I looked for the pressure at which Al2CoNi (P2_1) has a mean nearest-neighbour distance of 2.344 Å, allowing 0.002 Å either way, using PBEsol in the unnamed code. The calculations can only be carried out at 0, 3, 6 and 9 GPa, so the answer is limited to these settings.

The calculation at 0 GPa, the first of the series, gave 2.378 Å.

It is known that pressure usually brings the atoms closer together. As the value was too high, the next run used 3 GPa, and the result was 2.366 Å.

On a straight line through the two latest runs, the target falls at about 8.5 GPa. The run at 9 GPa, the closest available, gave 2.343 Å.

As this is within the tolerance, no further runs were needed. The search took three runs in total.

Below is a table of all the runs mentioned, kept in their original order.

```
pressure (GPa)  mean nearest-neighbour distance (Å)
0                                             2.378
3                                             2.366
9                                             2.343
```